Target: a mean nearest-neighbour distance of 2.4695 Å for MnFeCo3Ni3 (P-4m2), within 0.0020 Å. Calculations with SevenNet-l3i5 in SevenNet 0.13.0 search over biaxial strain in the (001) plane. Runs can be made at -3, -2, -1 and 0 % and at no other settings.

Starting at 0 % gives 2.4727 Å. Because stretching a crystal usually moves its atoms apart, a value that is too high points to -1 %. That setting gives 2.4646 Å. The search ends without a match. The target of 2.4695 Å falls between the results for -1 % and 0 %, both outside tolerance. 0 % comes closest with 2.4727 Å, and linear interpolation puts the target at about -0.4 %.